# Screening crystals that contain magnesium by effective electron mass

We look for a crystal among 15 crystals that contain magnesium whose effective electron mass is 0.104 mₑ, within 0.010 mₑ. The effective electron mass is calculated with WC, using GPAW 26.7.0, for one candidate after the other. We start from the band gap of each candidate, which earlier calculations have already provided:

```
candidate                  band gap (eV)
Ca2MgTe3 (P-3m1)                   1.520
MgCl2 (rutile)                     4.574
Ca2MgSe3 (P-3m1)                   2.074
Mg2C (antifluorite)                0.707
Mg3P2 (P-3m1)                      1.149
MgTiO3 (cubic perovskite)          1.736
MgCd2S3 (P3m1)                     1.465
MgCd2Te3 (P3m1)                    1.040
Mg3AsP (P3m1)                      1.044
MgHgTeSe (P3m1)                    0.328
Mg2HgTe2Se (I-4m2)                 0.783
Ca2MgS3 (P-3m1)                    2.367
MgBeC (half-Heusler)               0.885
MgAl2S4 (spinel)                   2.426
MgPbTeSe (P3m1)                    0.909
```

The choice of candidate is guided by earlier results for crystals that contain magnesium, in which a larger band gap mostly came with a larger effective electron mass. First, we calculate MgHgTeSe. The result is 0.050 mₑ. Too low. The next choice is Mg2HgTe2Se, with a larger band gap of 0.783 eV, and it yields 0.091 mₑ. The linear estimate from the last two results is a band gap of about 0.927 eV. The closest remaining candidate is MgPbTeSe, with 0.909 eV, and it yields 0.398 mₑ. The value lies above the target. We therefore choose a crystal with a smaller band gap, namely MgBeC (0.885 eV), which gives 0.284 mₑ. After four runs, the search ends without a match. From the results so far and the rule that guided the search, the crystal we are looking for should have a band gap between 0.783 eV and 0.885 eV. However, none of the untried candidates falls in that range. The closest result was that of Mg2HgTe2Se, at 0.091 mₑ.